The aim is to find the share of B replaced by Al at which BP (zinc blende) has a Grüneisen parameter of 0.592 to within 0.010. Each run is a PBEsol calculation in VASP 6.6.1. Calculations are available only at 0, 33.3, 66.7 and 100 %.

A first calculation at 66.7 % returns 0.566. With the value too low and only one point so far, the next calculation is placed at 100 %, which yields 0.441. That step moved away from the target. On the other side, 0 % gives 0.689. A straight line through the last two runs reaches the target at about 39 %. The nearest available setting is 33.3 %, which gives 0.596. With 0.596 at 33.3 %, the target of 0.592 is reached in four runs.